The strain along [11-20] under uniaxial stress at which NaNO3 (R-3c) has a transverse strain of 0.201 % (tolerance 0.040 %) is determined from a series of PET-MAD-S 1.6 calculations with UPET 0.3.1. Calculations are available only at -1, -0.5, +0.5 and +1 %.

The first run, at +1 %, gives -0.400 %. It is known that a crystal that is stretched in one direction usually shrinks across it. As the value so far is too low, the search continued with +0.5 %. The result was -0.184 %. By a linear estimate from the two latest runs, the target lies at about -0.39 %. The run is made at -0.5 %, the nearest possible setting, and gives 0.224 %. The deviation from the target 0.201 % is within the tolerance, so the search stops here.